Using share of Ga replaced by In to steer Ga2S3 (Cc) toward a chosen lattice parameter c

The aim is to find the share of Ga replaced by In at which Ga2S3 (Cc) has a lattice parameter c of 7.199 Å, to within 0.020 Å. The runs use PBEsol in VASP. Only the settings 0, 25, 50 and 75 % are available, so the search is limited to these values.

We start at 75 % and get 7.351 Å. The value from the first run, made at the extreme setting, is too high. With only one direction left, we take 25 % next. The result is 7.102 Å. From the last two runs, a linear estimate points to 44 %. Rounding to the nearest available setting, we run at 50 % and obtain 7.199 Å. That is within the tolerance, and the search ends after three runs.